The question addressed is which share of Sc replaced by Y brings the density of states near the Fermi level of Sc2AsTe (R-3m) to 0.432 states/eV per atom, within 0.005 states/eV per atom. Answers are obtained from r2SCAN calculations carried out in GPAW. Within this study, a crystal can be evaluated at 0, 33.3, 50, 83.3 and 100 % only.

The initial setting is 0 %. This gives 0.462 states/eV per atom. The initial calculation was made at an extreme setting and produced a value above the target. This leaves only settings on one side, and the search proceeds to 33.3 %, for which the result is 0.443 states/eV per atom. Drawing a straight line through the two most recent points, one expects the target at roughly 53 %. The run at 50 %, the nearest available setting, gives 0.429 states/eV per atom. This agrees with the target of 0.432 states/eV per atom within the tolerance, and the search ends after three runs.